Among 17 crystals of space group P3m1, we want one whose volume per atom is 25.993 Å³, within 0.800 Å³. The volume per atom comes from PBE calculations in GPAW, one crystal at a time. Below is the mean atomic mass of each candidate. These values are already known.

\begin{tabular}{lr}
\hline
candidate & mean atomic mass (u) \\
\hline
NiCuRu & 74.4 \\
NiIrRu & 117.3 \\
TaSi5C6 & 32.8 \\
AlGaInSb3 & 96.1 \\
Si4SnPbC4 & 48.6 \\
SiGe2C & 46.3 \\
CdHgTeSe & 129.9 \\
Si5Sn & 43.2 \\
MgZn3S4 & 43.6 \\
Si3GeSn2 & 65.7 \\
Al2CuIr & 77.4 \\
NbGeSnC & 74.1 \\
ZrSiC2 & 35.8 \\
YAlO3 & 32.8 \\
ZrHgSbN & 106.9 \\
ZnSnAs2 & 83.5 \\
SiGe & 50.4 \\
\hline
\end{tabular}

We use a trend from earlier results. In crystals of space group P3m1, a higher mean atomic mass usually comes with a larger volume per atom.

First we calculate Si4SnPbC4. Its volume per atom is 15.115 Å³.

This is too low. So we pick a crystal with a higher mean atomic mass: AlGaInSb3, with 96.1 u. It gives 32.056 Å³.

A straight line through the last two results puts the target at a mean atomic mass of about 79.1 u. Of the crystals left, Al2CuIr comes nearest, with 77.4 u. It gives 14.554 Å³.

A straight line through the last two results reaches the target at a mean atomic mass of about 89.6 u. The nearest remaining candidate is ZnSnAs2, with 83.5 u. We get 26.256 Å³.

This is the crystal we were looking for.